Task: determine the pressure for which the lattice parameter c of Ti2Pb2P3Cl3 (P-6m2) equals 6.060 Å to within 0.002 Å, using PBE calculations in the unnamed plane-wave code. We may carry out runs at 0, 0.5, 1 and 1.5 GPa and at no intermediate or additional settings.

At 1.5 GPa the result is 6.031 Å. At present the value is too low. It is known that pressure usually shortens the lattice parameters, so the search moves to 1 GPa. This gives 6.046 Å.

A straight line through the two latest results meets the target near 0.53 GPa, so the next run is at 0.5 GPa: 6.060 Å. That is close enough to the target, so we stop here.

The runs described above are collected in the following table, in the order they were performed.

| pressure (GPa) | c (Å) |
|---|---|
| 1.5 | 6.031 |
| 1 | 6.046 |
| 0.5 | 6.060 |